Question: which of 12 crystals of space group I4/mmm has a density of 5.0 g/cm³, within 0.4 g/cm³? Method: MACE-MPA-0 in MACE, one candidate per run.

Known values of mean atomic mass for the candidates:

```
candidate      mean atomic mass (u)
TlNi2S2                        77.2
NaLiLa2Ti4O12                  34.6
Y4Sb2O                         87.9
Re3Mo                         163.6
InAu2                         169.6
CuAuSn                        126.4
SrLi2Nb2S7                     42.6
V4Pd5                          81.8
Sm2SbO2                        90.9
Fe2Co3Pt2                      96.9
Zr2HfS6                        61.5
Dy2TeO2                        96.9
```

Earlier data on crystals of space group I4/mmm link the mean atomic mass to the density. A higher mean atomic mass there mostly means a higher density. This directs the search.

First candidate: InAu2, with a density of 14.1 g/cm³. Above the target. The search turns to TlNi2S2, whose mean atomic mass is 77.2 u, a lower value. Its result is 7.1 g/cm³. A linear estimate from the last two results gives a mean atomic mass of about 49.5 u. The closest remaining candidate is SrLi2Nb2S7, at 42.6 u. The result is 3.5 g/cm³. A straight line through the last two results puts the target at a mean atomic mass of about 57.0 u. Of the candidates left, Zr2HfS6 comes nearest, with 61.5 u. It gives 5.0 g/cm³. The crystal meets the target. No further candidates are needed.